Here I determine the pressure at which Ru (hcp) reaches a longitudinal speed of sound of 7.009 km/s, within 0.020 km/s, by calculation with PET-OMAD-S in UPET. For the calculations, I am limited to 0, 3, 6 and 9 GPa.

I start at 0 GPa, which gives 6.790 km/s.

I began with the setting at the end of the range. The value there is too low, so the remaining candidates all lie on one side, and I continue with 3 GPa, which gives 6.877 km/s.

Since the last step helped but did not reach the target, I go further, to 6 GPa. The result is 6.963 km/s.

A linear estimate from the last two runs puts the target at about 7.6 GPa. I use the nearest setting, 9 GPa, and obtain 7.052 km/s.

The target of 7.009 km/s lies between the results for 6 GPa and 9 GPa, which are neighbouring settings, but neither result is within the tolerance. The closest is 9 GPa, with 7.052 km/s. A straight line between the two results reaches the target at about 7.6 GPa.